### Density across crystals that contain arsenic

This page tracks a search among 10 crystals that contain arsenic. The goal is a density of 4.58 g/cm³, give or take 0.08 g/cm³. Candidates are calculated one by one with PBEsol in VASP. The mean atomic mass is already known for every candidate. It is listed below.

| candidate | structure | mean atomic mass (u) |
|---|---|---|
| AlGaIn2SbAs3 | Pmm2 | 84 |
| AlIn2Sb2As | I-4m2 | 96 |
| Cs2AgAsCl6 | P4/mmm | 66 |
| AlGa3As3P | R3m | 61 |
| AlGaAsP | I2_12_12_1 | 51 |
| Ga2In2AsP3 | R3m | 67 |
| Ga2AsP | F-43m | 61 |
| ZnIn4As4S | R3m | 86 |
| Sc2AlAs2P | P-6m2 | 50 |
| NaAsF4 | Cmcm | 29 |

Earlier results for crystals that contain arsenic show a trend. Those with a higher mean atomic mass mostly have a higher density. We use this to guide the choice. The search begins with Ga2In2AsP3, which gives 4.77 g/cm³. Since the value is too high, we look for a lower mean atomic mass. AlGa3As3P has 61 u. It gives 4.63 g/cm³. This crystal meets the target of 4.58 g/cm³ within the tolerance. We stop here, after two runs.